For GaTe (single layer), I determine with PW91 calculations in Quantum ESPRESSO the strain along the line at right angles to a shortest lattice vector under uniaxial stress at which the band gap comes to 1.022 eV within 0.020 eV. All structures were relaxed with PBE prior to the calculations reported here. Calculations were feasible at 0, +1.5, +3 and +6 % and at no other setting.

I begin at 0 %, where I find 1.421 eV. My first result, obtained at one limit of the settings, exceeded the target. With only one direction left to explore, I ran +1.5 % next and obtained 1.339 eV. Drawing a straight line through the two most recent results, I place the target at about +7.3 %. The calculation at +6 %, the closest setting available, yields 1.030 eV. The result agrees with 1.022 eV within the tolerance, which concluded the search. In total I made three runs.